The aim is to find, among 12 crystals of three elements, a crystal with a mean nearest-neighbour distance of 2.50 Å, allowing 0.02 Å. Calculations with PET-OMat-S in UPET 0.3.1 are done for one candidate after another.

The following table gives the mean atomic mass, already available for all candidates.

```
candidate   structure  mean atomic mass (u)
ZrCo2Si6        P-3m1                  42.0
Mg4SiGe        P4/mmm                  33.0
Na3I2Br         P-6m2                  67.1
MnZnS2          P-3m1                  46.1
In3Ni3Sn2          Pm                  94.7
Co2Ni3Si10       R-3m                  38.3
MgFeSe2            Cm                  59.5
Al2CuIr        P4/mmm                  77.4
Ti2NbRu3       P4/mmm                  82.0
Al3BP4          P-43m                  27.0
Zr2AgPt        P4/mmm                 121.3
CdHg3As8         C222                 109.5
```

Earlier results give a useful pointer here: among crystals of three elements, those with a higher mean atomic mass tend, in most cases, to have a larger mean nearest-neighbour distance as well.

1. A first calculation on Na3I2Br yields 3.17 Å.
2. As the value is too high, the next candidate should have a lower mean atomic mass. For Al3BP4, with 27.0 u, the calculation gives 2.17 Å.
3. Fitting a straight line to the last two results places the target at a mean atomic mass of about 40.2 u. Among those left, ZrCo2Si6 with 42.0 u comes closest, and the calculation returns 2.35 Å.
4. From a linear estimate based on the last two results, the target should lie at a mean atomic mass near 54.5 u. The nearest remaining candidate, MgFeSe2 at 59.5 u, gives 2.50 Å.

Since this result falls within the tolerance, this is the crystal that was sought, found after four runs.